# Progress on finding a wanted effective electron mass among crystals of three elements

Our aim is a crystal with an effective electron mass of 0.705 mₑ, within 0.020 mₑ, among 12 crystals of three elements. We calculate candidates one after the other with PBEsol in GPAW. A relaxation with r2SCAN provides the crystal structures for these calculations.

Earlier calculations give the minimum direct gap for each candidate, as the table lists.

```
candidate         structure  minimum direct gap (eV)
HfSnS4                  I-4                    1.536
CsPbI3     cubic perovskite                    1.333
BeSeO4                  I-4                    4.864
SiGe3O8                  C2                    3.805
Mg2Zn3O5               Imm2                    1.370
Zn6Se5S                  Cm                    1.239
LiGaTe2               I-42d                    1.690
NaBiTe2                Fdd2                    0.923
Ga3As2P                  Cc                    0.898
ZrSnS4                  I-4                    1.414
Hf3SiO8                Immm                    2.510
LiInSe2              I4/mcm                    1.243
```

Earlier results for crystals of three elements show that those with a larger minimum direct gap mostly have a larger effective electron mass, and this guides the choice. The first candidate is SiGe3O8, and its effective electron mass comes out at 0.533 mₑ. We are below the target and move to a larger minimum direct gap: BeSeO4, at 4.864 eV, yields 0.700 mₑ. The result identifies this crystal as the one sought, which completes the search.